We have 9 crystals of space group C2/m, and we want to find one with a band gap of 1.44 eV, within 0.20 eV. The band gap is calculated with HSE06@PBE in GPAW 26.7.0, one candidate at a time. Before these calculations, the crystal structures had been relaxed with PBE.

To guide the search, we can use the mean atomic mass, which is known for all candidates. Here it is:

| candidate | mean atomic mass (u) |
|---|---|
| LiAg3Cl4 | 59.0 |
| YAlO3 | 32.8 |
| Al2S3 | 30.0 |
| Li5TaS5 | 34.2 |
| Cs2PdI2F4 | 78.0 |
| LiHf2BiO6 | 66.9 |
| Li5TaSe5 | 55.5 |
| Li5TaO5 | 26.9 |
| Mg2Al3GaO8 | 23.4 |

Among crystals of space group C2/m, a higher mean atomic mass mostly goes together with a smaller band gap, as earlier results show. This gives us a useful hint for choosing the next candidate.

1. The first candidate is Li5TaO5. Its band gap comes out as 5.60 eV.
2. To bring the value down, a crystal with a higher mean atomic mass is needed. LiHf2BiO6, with a mean atomic mass of 66.9 u, gives 4.31 eV.
3. The result is above the target. Moving to a higher mean atomic mass leads to Cs2PdI2F4, whose mean atomic mass is 78.0 u. The calculation gives 1.34 eV.

This falls within the tolerance, so the search is complete after three runs, and this crystal is our answer.